Using PET-MAD-S 1.6+D3(BJ) in UPET, we look for the strain along [100] under uniaxial stress that brings the volume per atom of W4TeS7 (Cm) to 19.14 Å³, with a tolerance of 0.02 Å³. The available settings are limited to -1.6, -0.8, 0, +0.8 and +1.6 %.

The first run, at 0 %, gives 19.06 Å³.

Our current value is too low, and stretching a crystal usually gives it more volume. The search therefore moves to +1.6 %, which gives 19.23 Å³.

The last two runs, joined by a straight line, put the target at roughly +0.75 %. At +0.8 %, the closest setting to that, the result is 19.14 Å³.

The result falls within the tolerance, so the search is finished after three runs.